For TiTaN2 (P-6m2), the pressure required for a density of 11.017 g/cm³ within 0.010 g/cm³ is located by successive LDA runs in GPAW. Calculations are available only at the following settings: 0, 2, 4 and 8 GPa.

An initial run at 2 GPa gives 11.077 g/cm³.

It is known that pressure raises the density. As the value so far is too high, the search moves to 0 GPa, which gives 11.013 g/cm³. Result: 0 GPa, giving 11.013 g/cm³ (target 11.017 g/cm³). Total: two runs.